# Which strain along [0001] under uniaxial stress brings CdPbTeSe (R3m) to the wanted volume per atom

You wanted to know at which strain along [0001] under uniaxial stress CdPbTeSe (R3m) has a volume per atom of 29.167 Å³, to within 0.020 Å³. I ran PET-OMat-S in UPET 0.3.1 at several settings to find out. For the setting itself, the options are limited to -1.6, -0.8, 0, +0.8 and +1.6 %.

At -0.8 %, the first result was 29.215 Å³. With the current value too high, and given that stretching a crystal usually gives it more volume, the sensible next step was -1.6 %. It produced 29.167 Å³. This lands close enough to the target of 29.167 Å³, and the search ended after two runs.